## Screening crystals that contain hafnium for a target bulk modulus

Among 11 crystals that contain hafnium, we want one with a bulk modulus of 149.68 GPa, accepting a deviation of up to 7.00 GPa. The candidates are run one by one with SevenNet-0 in SevenNet. Earlier calculations already give the volume per atom for every candidate. These values are collected here.

| candidate | structure | volume per atom (Å³) |
|---|---|---|
| HfNbRu2Mo4 | P4/mmm | 16.2 |
| ZrHf3Se8 | Pmm2 | 23.6 |
| Hf2SiSnO8 | I-4m2 | 12.2 |
| Ba2HfNbO6 | P4/mmm | 14.6 |
| Hf2Co | I4/mcm | 17.9 |
| Hf2NbGeO8 | C2/m | 10.9 |
| Sr4HfNb3O12 | P-1 | 13.6 |
| Zr2HfN3 | P-3m1 | 12.1 |
| HfGeO4 | P2_1 | 25.6 |
| ZrHf2SnO8 | Pmmm | 12.8 |
| HfTiN2 | Pmmn | 10.7 |

Within crystals that contain hafnium, earlier results link a larger volume per atom to a lower bulk modulus in most cases. This relation shapes the choice of candidates.

We started with Hf2NbGeO8, which gives 195.18 GPa.

The result is above the target, which points to a crystal with a larger volume per atom. Next is Sr4HfNb3O12 (13.6 Å³), giving 158.22 GPa.

The last two results define a straight line that reaches the target at a volume per atom of about 14.2 Å³. Among those left, Ba2HfNbO6 is closest (14.6 Å³), and its result is 153.78 GPa.

With this value inside the tolerance, the search is complete and this crystal is the answer.